For HfTiO4 (I4_1md), the biaxial strain in the (001) plane is varied until the volume per atom equals 12.08 Å³ within 0.02 Å³. Each run uses SevenNet-0 in SevenNet. For this search, runs are limited to 0, +0.75, +1.5 and +2.25 %.

At +1.5 %, the first calculation yields 11.96 Å³. The current value is too low. Since stretching a crystal usually gives it more volume, the next run moves to +2.25 %, which gives 12.09 Å³. The run at +2.25 % gives 12.09 Å³, which meets the target of 12.08 Å³. The search is complete after two runs. Interpolation between the runs places an exact value of 12.08 Å³ at about +2.192 %.